Determination of the biaxial strain in the (010) plane that sets the strain normal to the plane of ZrCu (Cm)

At which biaxial strain in the (010) plane does the strain normal to the plane of ZrCu (Cm) come to -1.3 %, to within 0.3 %? Calculations with PBE in the unnamed code are used to find out. Calculations are available only at the following settings: -3, -1.5, +1.5 and +3 %.

The search starts at +3 %, with a result of -3.1 %. The last value is too low. Because a crystal that is stretched in a plane usually gets thinner across it, the search moves to +1.5 %. The result there is -1.5 %. This is within the tolerance, and the search ends.